Which of 11 crystals that contain manganese has a net spin moment per atom of 0.581 μB, within 0.050 μB? Candidates are run in turn with PBEsol+SOC in VASP. All structures were first relaxed with r2SCAN and then used as input.

Table of densities of states near the Fermi level for all candidates, taken from earlier calculations:

```
candidate,DOS within 0.2 eV of the Fermi level (states/eV per atom)
MnFe7 (Fm-3m),1.260
MnPdO2 (R-3m),0.596
Mn3Ge (Cu3Au type),1.183
MnCo5Pt2 (I4/mmm),1.239
MnCo5Pd2 (I4/mmm),1.065
MnCuAgSnSe4 (I-4),0.112
MnCo2Ge (Heusler),0.316
MnRhSb (half-Heusler),0.666
MnCo5Ni2 (I4/mmm),1.198
Mn2GaAgTe4 (I-42m),0.122
Sr2MnO3 (Immm),0.178
```

For crystals that contain manganese, earlier results link a higher density of states near the Fermi level to a mostly larger net spin moment per atom. The next candidate is chosen on that basis.

1. Starting with MnCo5Pd2, the calculated net spin moment per atom is 1.587 μB.
2. The result is too high. Sr2MnO3, with a lower density of states near the Fermi level (0.178 states/eV per atom), follows and gives 0.571 μB.

This is the crystal that was looked for, and the search ends.